We search 14 crystals of space group R-3m for an elastic constant C12 of 87.15 GPa, within 7.00 GPa. Candidates are calculated one by one with PET-MAD-S 1.6 in UPET 0.3.1. From earlier calculations, the candidates have these mean nearest-neighbour distances:

```
candidate   mean nearest-neighbour distance (Å)
Sr2AsBr                                   3.140
Zr2Mo2C3N                                 2.216
Li4InAuSn2                                2.781
Ti4MoC5                                   2.166
Ga2SbF                                    2.720
Pb2NCl                                    2.733
Mg6As3P                                   2.613
TaNb6C7                                   2.243
MgSn3C4N8                                 1.528
Zn5TeS4                                   2.542
Ta2Nb3P5                                  2.488
Ag4AsH                                    2.259
Ti2Ta2VC5                                 2.168
In2CS                                     2.483
```

A guide for crystals of space group R-3m: when the mean nearest-neighbour distance is larger, the elastic constant C12 is mostly lower. Earlier results show this.

We start with Li4InAuSn2, which gives 27.48 GPa. That is too low. So we take a crystal with a smaller mean nearest-neighbour distance: In2CS, at 2.483 Å. It gives 56.81 GPa. With a straight line through the last two results, we expect the target near a mean nearest-neighbour distance of 2.175 Å. We take Ti2Ta2VC5 (2.168 Å) and get 118.81 GPa. Assuming a straight line through the last two results, the target lies at a mean nearest-neighbour distance of about 2.329 Å. We pick Ag4AsH, whose mean nearest-neighbour distance of 2.259 Å is closest, and get 91.72 GPa. So this crystal is the one. The search took four runs.